Using Quantum ESPRESSO with RPBE, I determine which of 10 crystals that contain tellurium has a band gap of 0.61 eV, to within 0.05 eV, by calculating one candidate after another. All structures used here had first been relaxed with PBE. Known beforehand is the mean atomic mass of each candidate, as listed here:

| candidate | structure | mean atomic mass (u) |
|---|---|---|
| Pt3Sn2TeS | R3m | 140 |
| GeBi2Te4 | R-3m | 143 |
| Zn4TeSe2S | I-4 | 72 |
| Pb8TeSeS6 | R-3m | 129 |
| GeSb2Te4 | R-3m | 118 |
| TeS3 | Im-3m | 56 |
| Zn4TeSe2S | Aem2 | 72 |
| Pt3Pb2TeS | R3m | 166 |
| ZnCdTeSe | P3m1 | 96 |
| Sc2GeTe4 | Cccm | 96 |

Guide for the search: among crystals that contain tellurium, earlier results show that a higher mean atomic mass mostly comes with a smaller band gap.

I start with Pt3Pb2TeS. Its band gap comes out as 0.00 eV. The value is below the target. I move to Pb8TeSeS6, whose mean atomic mass is lower (129 u), and obtain 0.61 eV. The result is close enough to 0.61 eV, so this crystal is my answer.